The task is to find the biaxial strain in the (10-10) plane that gives Si5PbC6 (P3m1) a density of 4.67 g/cm³, to within 0.01 g/cm³. The runs use GFN1-xTB in tblite 0.8.0. Calculations are available only at the following settings: -0.8, 0, +0.8 and +1.6 %.

At 0 %, the result is 4.77 g/cm³.

The value so far is too high. Since stretching a crystal usually lowers its density, the next run moves to +0.8 %, which gives 4.72 g/cm³.

The linear estimate from the last two runs is about +1.60 %. We take +1.6 %, the nearest setting available, and obtain 4.66 g/cm³.

With this value inside the tolerance, no further runs are needed.

All runs from this section are collected in the following table in the order they were carried out.

| strain (%) | density (g/cm³) |
|---|---|
| 0 | 4.77 |
| 0.8 | 4.72 |
| 1.6 | 4.66 |